## Finding the biaxial strain in the (0001) plane that gives Na2TaNbO6 (R3) a target volume per atom

This search asks at which biaxial strain in the (0001) plane the volume per atom of Na2TaNbO6 (R3) reaches 13.152 Å³, within 0.030 Å³. PBE calculations in the unnamed code answer it. A run is possible at -1.5, -0.75, 0, +0.75 and +1.5 %, and at no setting in between or beyond.

A first run at 0 % returns 13.311 Å³. The value so far is too high. Since stretching a crystal usually gives it more volume, the search moves to −0.75 %, which gives 13.169 Å³. With this result inside the tolerance, the search is complete.